## Tuning the minimum direct gap of ZnCu2GeSe4 (I-42m) by biaxial strain in the (001) plane

At what biaxial strain in the (001) plane does the minimum direct gap of ZnCu2GeSe4 (I-42m) reach 0.84 eV, within 0.01 eV? Calculations with HSE06 in the unnamed code were used to find out. Bear in mind that we can only look at -2, -1, 0, +1 and +2 %, since those are the settings for which runs can be done here.

The search begins at −1 %, which gives 0.91 eV. Too high so far, and one point is not enough to choose a direction. The second run, at +1 %, gives 0.85 eV. This is within the tolerance of the target, so the search stops here after two runs.